Here I try to find, out of 12 crystals of four elements, one whose Young's modulus is 110.04 GPa within 6.00 GPa. Each candidate is calculated separately with PBE in VASP.

I list below the mean nearest-neighbour distance of each candidate, as known from earlier calculations.

```
candidate           mean nearest-neighbour distance (Å)
CaMgTeSe (R3m)                                    2.914
ScAl2InN4 (I-4)                                   1.973
TaAlPb2O6 (P4/mmm)                                2.107
K2Na2PBr (P4mm)                                   3.030
Sr2PtSO6 (I4/m)                                   1.936
Al4Sb2AsP (Cm)                                    2.498
Al5SbAs3P (Imm2)                                  2.486
Al3GaSb3P (Amm2)                                  2.545
Sc2Al3In3N8 (Cmm2)                                2.017
ScAl2InN4 (P3m1)                                  1.973
Ga3B2SbAs4 (R3m)                                  2.290
Rb2KCrF6 (Fm-3m)                                  2.247
```

In earlier results for crystals of four elements, the Young's modulus mostly falls as the mean nearest-neighbour distance rises, so a larger mean nearest-neighbour distance points to a lower Young's modulus. I picked candidates on that basis.

Starting with CaMgTeSe, I obtain a Young's modulus of 67.57 GPa.

To bring the value up, I pick Al3GaSb3P, with a smaller mean nearest-neighbour distance (2.545 Å), and get 80.97 GPa.

Since the value is below the target, I choose Ga3B2SbAs4, whose mean nearest-neighbour distance is smaller at 2.290 Å. Its result is 113.11 GPa.

So this crystal is the one I was looking for, found after three runs.